**Lattice parameter c of CaCO3 (R-3c) as a function of pressure**

The question addressed here is which pressure gives CaCO3 (R-3c) a lattice parameter c of 16.14 Å, with a tolerance of 0.05 Å. The answer is obtained from LDA calculations in GPAW 26.7.0. Calculations are available only at the following settings: 0, 2.5, 5 and 7.5 GPa.

Starting at 7.5 GPa, the value obtained is 15.50 Å. The present value is too low. As pressure usually shortens the lattice parameters, the appropriate next setting is 5 GPa. The calculation at this setting gives 15.80 Å.

From the last two points, a linear estimate puts the target at roughly 2.2 GPa. Using 2.5 GPa, the nearest available setting, the calculation gives 16.11 Å. This result is within the tolerance, and the search ends after three runs.